I ask at which pressure the volume per atom of SrHf2SnO6 (P4/mmm) reaches 13.285 Å³, within 0.020 Å³, and answer this with PET-OMAD-S calculations in UPET. The settings available to me were 0, 2, 4 and 6 GPa, and I have no results in between.

A first calculation at 0 GPa results in 13.739 Å³.

At this point my result was too high. It is known that pressure lowers the volume per atom, so the next setting I chose was 2 GPa, and it yielded 13.583 Å³.

A linear estimate from the last two points gives about 5.8 GPa. I therefore run at 6 GPa, the nearest available setting, and get 13.297 Å³.

This matches the target of 13.285 Å³ within the tolerance, so I stopped the search after three runs.